## Selecting a crystal by bulk modulus among crystals that contain silicon

Among 15 crystals that contain silicon, a crystal with a bulk modulus of 132.24 GPa, within 6.00 GPa, is sought. Each bulk modulus comes from a PET-MAD-S 1.6 calculation in UPET, done one candidate after another.

Values of the volume per atom from earlier calculations are collected below for all candidates.

```
candidate    structure  volume per atom (Å³)
W2Mo2Si5Ge3         Pm                13.942
Si5C7               Pm                 9.332
HfSi5N8            I-4                10.452
Si7Ge3Sn3C          Cm                21.783
ZrTa2MoSi2        Fmm2                16.304
NbWSi4          P2_1/m                13.889
HfSiC2          P6_3mc                13.112
Si6Ge5C           P31m                18.985
Cu2HgSiSe4       I-42m                22.565
Ti3NbSi2Ge2         Pm                15.716
W3Si5Ge           Imm2                13.613
Ti4Si3Ge          P2/m                14.854
NbW2MoSi8         P2/m                13.582
V3Si4As2          C222                13.188
MgSiAs2           R-3m                18.822
```

In earlier results for crystals that contain silicon, crystals with a larger volume per atom mostly show a lower bulk modulus, and the candidates are chosen accordingly.

For the first candidate, HfSiC2, the result is 160.82 GPa.

Too high. Next comes Ti4Si3Ge, whose volume per atom is larger at 14.854 Å³, and it gives 129.05 GPa.

That value lies within the tolerance, and the search among crystals ends here after two runs.